The task is to find the pressure at which Na (bcc) has a Drude plasma energy of 6.55 eV, within 0.06 eV. I use PBE calculations in Quantum ESPRESSO for it. The available runs cover 0, 2, 4 and 6 GPa, with nothing in between.

I start at 0 GPa and get 5.98 eV. A value below the target came from the very first run, which used an extreme setting. Only the settings on the opposite side are left, and 4 GPa is tried next, giving 6.84 eV. From the last two runs, a linear estimate gives about 2.7 GPa. The nearest available setting is 2 GPa, and there I get 6.52 eV. That result is close enough to 6.55 eV, and the search ends after three runs.